# A target Debye temperature in crystals that contain lithium

So we have 13 crystals that contain lithium to pick from. Target Debye temperature: 274.73 K, tolerance 20.00 K. Calculations are MACE-MPA-0 in MACE 0.3.16, one crystal at a time.

Each candidate has a known mean nearest-neighbour distance from earlier calculations. They are listed below.

```
candidate,structure,mean nearest-neighbour distance (Å)
Li3Al2GaO6,P31m,1.800
CaLiCu4,Cmmm,2.586
Li10PNCl4,Pm,2.273
LiPbIO,C2/m,2.196
Li2TaSbO6,R3,1.988
Li2SeO4,Cmcm,1.781
Li6CdCl8,Fm-3m,2.616
Li2InCu,F-43m,2.749
Li3InB,Pm-3m,2.348
Li2Sc2SiGe3O12,P1,1.784
Li3GaMo2As2O14,P-1,1.814
LiTbSn,half-Heusler,2.864
LiLa2ZnTl2,P-6m2,3.042
```

We look at earlier results for crystals that contain lithium. Those with a larger mean nearest-neighbour distance mostly show a lower Debye temperature. So we choose with that in mind.

Start with Li10PNCl4. It comes out at 432.77 K.

The value is too high, so we move to a larger mean nearest-neighbour distance. We take Li2InCu (2.749 Å) and get 304.87 K.

The straight line through the last two results hits the target near 2.861 Å in mean nearest-neighbour distance. Of the crystals left, LiTbSn is nearest, with 2.864 Å. It comes out at 250.85 K.

So the search ends without a match. From what we have seen, and from the rule we used, the right crystal would have its mean nearest-neighbour distance between 2.749 Å and 2.864 Å. No remaining candidate has that. The closest was LiTbSn, with 250.85 K.